The task is to find, among 10 crystals that contain aluminium, a crystal whose volume per atom is 11.7 Å³, within 0.6 Å³. Each candidate is calculated in turn with PBE as implemented in VASP.

For all candidates, the mean atomic mass is known in advance, as given in the following table.

```
candidate  structure  mean atomic mass (u)
AlGa2Sb3       P-6m2                 88.62
Al3BSb2         R-3m                 55.88
Al3Os         I4/mmm                 67.79
AlGa5N6         P3m1                 38.30
Al3BAs2        P-4m2                 40.27
Al6O           P-31m                 25.41
Al3In2N5        R-3m                 38.06
CsTaAlP3       P-6m2                 72.29
AlH4          P6/mmm                  6.20
Al5Rh         P6/mmm                 39.64
```

Among crystals that contain aluminium, a higher mean atomic mass has mostly gone together with a larger volume per atom in earlier results, and the choice of candidates is guided by this.

The search begins with Al3In2N5. Its volume per atom is 10.3 Å³. Because this is too low, the search moves to Al3BAs2, a crystal with a higher mean atomic mass of 40.27 u. Its result is 23.8 Å³. Because this is too high, the search moves to AlGa5N6, a crystal with a lower mean atomic mass of 38.30 u. Its result is 11.6 Å³. The search thus ends with this crystal, which meets the target within the tolerance.